This section finds the biaxial strain in the (11-20) plane that gives Nb4CN3 (P-3m1) a mean nearest-neighbour distance of 2.167 Å. The tolerance is 0.002 Å. PBE calculations in SIESTA 5.4.2 are used. The available settings are -2.4, -1.6, -0.8 and 0 %. No other settings can be run.

A first calculation at 0 % yields 2.207 Å. The current result is too high. It is known that stretching a crystal usually moves its atoms apart. This points to −0.8 %, which gives 2.193 Å. Drawing a straight line through the last two results gives about −2.29 %. At −2.4 %, the nearest setting, the result is 2.166 Å. This lies within the tolerance. The search stops here, after three runs.